Searching crystals that contain tin for a wanted heat capacity at 300 K

Which of 9 crystals that contain tin has a heat capacity at 300 K of 22.43 J/(K·mol of atoms), within 0.20 J/(K·mol of atoms)? The heat capacity at 300 K is calculated with PET-OMAD-S in UPET, one candidate at a time. Below, the known mean atomic mass of each candidate is listed:

| candidate | structure | mean atomic mass (u) |
|---|---|---|
| Si7Sn | R3m | 39.4 |
| Zr3Sn | Pm-3n | 98.1 |
| KSnBi | P6_3mc | 122.3 |
| Si3Sn5 | P-43m | 84.7 |
| SnO2 | I4_1/amd | 50.2 |
| Li2AgSn | F-43m | 60.1 |
| PbSnS2 | R-3m | 97.5 |
| Mg4Cu4SnSb3 | P-43m | 69.6 |
| SiSn | P-6m2 | 73.4 |

The choice is guided by earlier results for crystals that contain tin, where a higher heat capacity at 300 K is mostly found together with a higher mean atomic mass.

As a first candidate, SnO2 gives 19.06 J/(K·mol of atoms). Since the result is too low, we pick a crystal with a higher mean atomic mass, namely Si3Sn5 (84.7 u), and get 23.02 J/(K·mol of atoms). A straight line through the last two results puts the target at a mean atomic mass of about 79.6 u. Among the candidates left, SiSn comes nearest (73.4 u), and it gives 22.52 J/(K·mol of atoms). This crystal matches the target of 22.43 J/(K·mol of atoms) within the tolerance, so it is the one we were looking for.